The aim is to find the biaxial strain in the (001) plane at which NaMgSb (P4/nmm) has a band gap of 0.996 eV, within 0.008 eV. The runs use PBE+D2 in ABINIT. Before the calculations, all structures were relaxed with PBE. The possible settings are -3.6, -2.4, -1.2 and 0 %. Values between them were not calculated.

The search starts at 0 %. This gives 1.044 eV. A result that is too high at an extreme setting leaves settings on one side only. The search therefore continued with -2.4 %. This run gave 0.939 eV. By a linear estimate, the target lies at about -1.1 %. The run is made at -1.2 %, the nearest possible setting. It yields 0.994 eV. This is within the tolerance, and the search ended.